## Screening crystals of three elements for a target Debye temperature

This entry searches 9 crystals of three elements for a Debye temperature of 230 K within 8 K, calculating one candidate at a time by PET-OMat-S in UPET. The following table collects the mean nearest-neighbour distances of the candidates, taken from earlier calculations.

```
candidate	structure	mean nearest-neighbour distance (Å)
Mg3ZnSe4	P-43m	2.54
Ru3W3P2	Pm	2.46
ZrPdTe4	P-3m1	2.81
Ti2CuMo	P4/mmm	2.70
RuMoN2	P6_3/mmc	2.15
Ca3GeN	Pm-3m	2.61
ScAgSe2	P4/mmm	2.77
Rh4SnAs	R-3m	2.48
Ti2Ru3W	P4/mmm	2.65
```

Among crystals of three elements, a larger mean nearest-neighbour distance has mostly gone with a lower Debye temperature in earlier results. I let this guide which candidate to try.

Ca3GeN comes first and gives 406 K. To bring the value down I take ZrPdTe4, whose mean nearest-neighbour distance of 2.81 Å is larger. It yields 156 K. The linear estimate through the last two points is a mean nearest-neighbour distance of 2.75 Å. The nearest candidate still open is ScAgSe2, with 2.77 Å. The result is 227 K. With this result the crystal matches the target, and I stop.